## Screening of crystals of two elements for a target elastic constant C11

This section describes a search among 8 crystals of two elements for an elastic constant C11 of 86.4 GPa (tolerance 20.0 GPa). Candidates were calculated sequentially with PET-MAD-S 1.6 in UPET 0.3.1. For reference, the values of volume per atom obtained in earlier calculations are summarised below for all candidates.

| candidate | structure | volume per atom (Å³) |
|---|---|---|
| HfIr3 | Cu3Au type | 15.352 |
| ScCd | CsCl type | 22.039 |
| InPb2 | I4/mmm | 29.765 |
| InMo3 | Fm-3m | 16.722 |
| MoB2 | P6/mmm | 8.757 |
| InN | rock salt | 12.591 |
| BaIn3 | Cu3Au type | 31.095 |
| YAl | CsCl type | 23.434 |

Among crystals of two elements, a larger volume per atom has in earlier results mostly gone with a lower elastic constant C11. The selection of candidates was guided accordingly. We began with InN, obtaining an elastic constant C11 of 286.6 GPa. As the result exceeds the target, we turned to YAl, whose volume per atom is larger (23.434 Å³). The calculated value is 86.2 GPa. This crystal meets the requirement, and no further candidates were examined.